Locating the biaxial strain in the (001) plane at which ZnGa4CdO8 (F-43m) reaches a set band gap

Find the biaxial strain in the (001) plane for which the band gap of ZnGa4CdO8 (F-43m) is 3.683 eV, to within 0.004 eV. The band gap comes from HSE06@PBE calculations in GPAW. Before these calculations, the structures had been relaxed with PBEsol. The available settings are -4.5, -3, -1.5 and 0 %. There are no runs at any other setting.

First run, at 0 %: 3.600 eV.

Too low at an extreme setting means the search can only move one way. The next run uses -1.5 % and returns 3.633 eV.

Same direction, one step further: -3 %, with 3.658 eV.

Draw a straight line through the last two points: it hits the target near -4.5 %. We take -4.5 %, the closest setting, and get 3.685 eV.

That meets the target of 3.683 eV within the tolerance, which ends the search.